## Selection of a crystal with a given change in volume per atom from a set of point defects in crystals that contain antimony

The task is to identify which of 15 point defects in crystals that contain antimony has a change in volume per atom of 0.718 % within 0.100 %. Candidates are calculated one after another with PBE+D3(BJ), using the unnamed code. For each candidate, the distance to the site's neighbours has been obtained in earlier calculations. These values are collected in the table below.

```
candidate	crystal structure	defect	mean distance to neighbours (Å)
SnSbPS6	R3	Ga-doped, cell of 36 atoms	2.51
Bi3SbTe5Se	P1	Ti-doped, cell of 30 atoms	2.81
Bi3Sb3Te5Se4	P1	As-doped, cell of 30 atoms	2.83
Sb2TeSe	P3m1	Cl-doped, cell of 48 atoms	2.92
BiSbTeSe2	R3m	Br-doped, cell of 35 atoms	3.04
Bi2Sb2Te5S	Pm	As-doped, cell of 40 atoms	2.83
Sb2Te2Se	R-3m	12.5% Ti	2.74
SbI3	R-3	Si-doped, −0.5% biaxial strain in the (0001) plane, cell of 32 atoms	2.80
ScSbTeSe2	R3m	S-doped, cell of 35 atoms	2.49
BiSbSe3	R3m	7.69% Cd, −0.5% biaxial strain in the (0001) plane	2.88
NbSbS4	P-6m2	14.3% W	2.44
Bi3SbTe3Se3	Cm	Ti-doped, cell of 30 atoms	2.75
InSb3Te6	R3m	I-doped, cell of 40 atoms	3.17
SbAs7	Pm	Si-doped, cell of 32 atoms	2.49
Sb2S3	R-3m	12.5% Pb, −0.5% biaxial strain in the (0001) plane	2.88
```

In earlier results for point defects in crystals that contain antimony, the distance to the site's neighbours and the change in volume per atom mostly increase together. This relation, limited to point defects in crystals that contain antimony, served as a guide in the search. The first candidate is Si-doped SbI3, for which a change in volume per atom of -0.780 % is obtained. With the result below the target, I-doped InSb3Te6 is selected next for its larger distance to the site's neighbours of 3.17 Å. This yields 1.103 %. A linear estimate from the two most recent results points to a distance to the site's neighbours of about 3.09 Å. The nearest remaining candidate is Br-doped BiSbTeSe2, with 3.04 Å, for which 0.730 % is obtained. As this value lies within the tolerance of the target, the search among the crystals was concluded with this candidate.